Finding the biaxial strain in the (001) plane that gives ZrTiGe2O8 (P2) the effective electron mass we want

We run VASP with r2SCAN on ZrTiGe2O8 (P2) and change the biaxial strain in the (001) plane until the effective electron mass lands on 1.90 mₑ, within 0.02 mₑ. The settings we can actually compute are -1.5, -0.75, 0, +0.75 and +1.5 %, and that is the full list.

We begin with 0 %, which gives 1.79 mₑ.

That is too low, and one run doesn't tell us which way to go, so we try +0.75 % next, which gives 1.91 mₑ.

We hit the target at +0.75 %, with 1.91 mₑ, after two runs.

Interpolating between our runs, exactly 1.90 mₑ lies at about +0.687 %.